Here we search 14 crystals of the CsCl type that contain nickel for a lattice parameter a of 3.210 Å. The tolerance is 0.020 Å. We calculate one candidate after the other with SevenNet-0 in SevenNet.

Here is the mean atomic mass of each candidate. These values are already known.

\begin{tabular}{lr}
\hline
candidate & mean atomic mass (u) \\
\hline
NiO & 37 \\
NiSi & 43 \\
ZnNi & 62 \\
GaNi & 64 \\
NiSn & 89 \\
BeNi & 34 \\
NiCu & 61 \\
TiNi & 53 \\
MnNi & 57 \\
NiPt & 127 \\
NiGe & 66 \\
FeNi & 57 \\
LiNi & 33 \\
ZrNi & 75 \\
\hline
\end{tabular}

Earlier results for crystals of the CsCl type that contain nickel link the two properties: a higher mean atomic mass mostly comes with a larger lattice parameter a. This holds for crystals of the CsCl type that contain nickel, and we use it to guide the choice.

First up is MnNi, with a lattice parameter a of 2.916 Å. The result is too low. We move to a higher mean atomic mass and take ZrNi (75 u). It gives 3.216 Å. The search is over after two runs: this crystal is the one we were looking for.